## Which of the crystals that contain lanthanum has the volume per atom we want

We have 10 crystals that contain lanthanum and want the one whose volume per atom is 28.134 Å³, within 0.600 Å³. Each candidate gets its own PBE calculation in Quantum ESPRESSO, one after another.

The table below gives the mean atomic mass, which we already have for each candidate.

```json
[
  {"candidate": "La2PdSiO6", "structure": "P4/mmm", "mean atomic mass (u)": 50.83},
  {"candidate": "La3ScO6", "structure": "R-3", "mean atomic mass (u)": 55.77},
  {"candidate": "La2InAgSb4", "structure": "P-4m2", "mean atomic mass (u)": 123.44},
  {"candidate": "Ba2LaNbO6", "structure": "Fm-3m", "mean atomic mass (u)": 60.25},
  {"candidate": "LaZrNO2", "structure": "Pmma", "mean atomic mass (u)": 55.23},
  {"candidate": "La3ScAg4", "structure": "Im-3m", "mean atomic mass (u)": 111.65},
  {"candidate": "Ba2LaNi3O7", "structure": "Pmmm", "mean atomic mass (u)": 53.97},
  {"candidate": "LaNbPb2O6", "structure": "Pmm2", "mean atomic mass (u)": 74.22},
  {"candidate": "La2VMnO6", "structure": "Fm-3m", "mean atomic mass (u)": 47.97},
  {"candidate": "LaAl2BiO6", "structure": "R32", "mean atomic mass (u)": 49.78}
]
```

We lean on earlier results for crystals that contain lanthanum here, which show that those with a higher mean atomic mass mostly also have a larger volume per atom.

Beginning with LaAl2BiO6, we get a volume per atom of 11.087 Å³.

Since that is too low, La2InAgSb4, with a higher mean atomic mass of 123.44 u, is next. Result: 28.152 Å³.

That matches the target of 28.134 Å³, so this is the crystal the search was after.